# Al3Ga2As2P3 (Cm): locating the biaxial strain in the (100) plane that yields a chosen mean nearest-neighbour distance

For Al3Ga2As2P3 (Cm), the biaxial strain in the (100) plane is sought at which the mean nearest-neighbour distance equals 2.3068 Å to within 0.0030 Å. The mean nearest-neighbour distance is calculated with LDA using CP2K. Only the settings -4.5, -3, -1.5 and 0 % were available for the calculations.

Starting at 0 %, the calculation yielded 2.3649 Å.

Since the value so far is too high and stretching a crystal usually moves its atoms apart, the search continued with -3 %. This run gave 2.3268 Å.

The last two results, joined by a straight line, indicate roughly -4.6 %. At -4.5 %, the closest setting, the result was 2.3083 Å.

The result agrees with the target of 2.3068 Å within the tolerance, so no further runs are needed. The search took three runs.